Target: a minimum direct gap of 1.52 eV, within 0.07 eV, among 11 crystals that contain arsenic. Each candidate is calculated separately with SCAN in GPAW 26.7.0. The crystal structures were relaxed beforehand with PBEsol.

Candidates and their known mean atomic mass:

| candidate | mean atomic mass (u) |
|---|---|
| Ga4Sb2AsP (Cm) | 79 |
| Al2GaIn2As5 (C2) | 73 |
| GaAs (zinc blende) | 72 |
| Al5InAs6 (Pmm2) | 58 |
| Al2GaAs2P (P3m1) | 51 |
| AlGa2AsP2 (Imm2) | 51 |
| Al3SbAs2 (I-4m2) | 59 |
| Al3AsP2 (I-4m2) | 36 |
| CaCd2As2 (P-3m1) | 83 |
| AlGaB2As4 (P-42m) | 52 |
| AlInSbAs (Pmm2) | 85 |

For crystals that contain arsenic, earlier results indicate that the minimum direct gap is mostly smaller when the mean atomic mass is higher. This is used to select candidates.

1. Starting with AlInSbAs gives 0.38 eV.
2. The result is too low. Al3SbAs2, with a lower mean atomic mass of 59 u, follows and gives 1.52 eV.

This crystal satisfies the tolerance for the target value 1.52 eV, which ends the search after two runs.